To locate the biaxial strain in the (0001) plane that brings the mean nearest-neighbour distance of Zr3Ta4C7 (R3m) to 2.235 Å (tolerance 0.002 Å), we carried out a series of MACE-MPA-0 calculations with MACE 0.3.16. Calculations are available only at the following settings: -4.5, -3, -1.5 and 0 %.

At 0 %, the calculation gives 2.265 Å. It is known that stretching a crystal usually moves its atoms apart. As the value so far was too high, the search moved to −1.5 %, where the result was 2.249 Å.

A straight line through the last two runs reaches the target at about −2.8 %. The nearest available setting, −3 %, gives 2.235 Å. This lies within the tolerance of the target value, and the search therefore stops here.